### Which of the crystals of space group R3m that contain oxygen has the desired maximum zone-centre phonon frequency without LO shift?

The task is to find, among 10 crystals of space group R3m that contain oxygen, a crystal with a maximum zone-centre phonon frequency without LO shift of 622.6 cm⁻¹, give or take 10.0 cm⁻¹. Calculations with SevenNet-l3i5+D3(BJ), carried out in SevenNet 0.13.0, are made for one candidate after another. Before the search begins, it helps to recall the volume per atom of each candidate, which earlier calculations have already provided. These values are given in the following table.

| candidate | volume per atom (Å³) |
|---|---|
| Sc2O3 | 12.3 |
| ScInO3 | 13.0 |
| ScZn3GaO6 | 12.0 |
| InGaZnO4 | 11.9 |
| BaSrSO | 23.9 |
| BaPbSO | 24.5 |
| LuScO3 | 13.1 |
| Ga2O3 | 10.4 |
| LiCd5O3F5 | 15.3 |
| MgScGaO4 | 11.4 |

Since earlier results for crystals of space group R3m that contain oxygen show that a larger volume per atom mostly goes with a lower maximum zone-centre phonon frequency without LO shift, the volume per atom of each candidate serves as a guide in choosing which one to try.

The first candidate is ScInO3, and its maximum zone-centre phonon frequency without LO shift comes out as 573.5 cm⁻¹.

Since the value lies below the target, we turn to a crystal with a smaller volume per atom, namely InGaZnO4 with 11.9 Å³, and obtain 616.9 cm⁻¹.

This is within the tolerance around the target of 622.6 cm⁻¹, so the crystal sought has been found.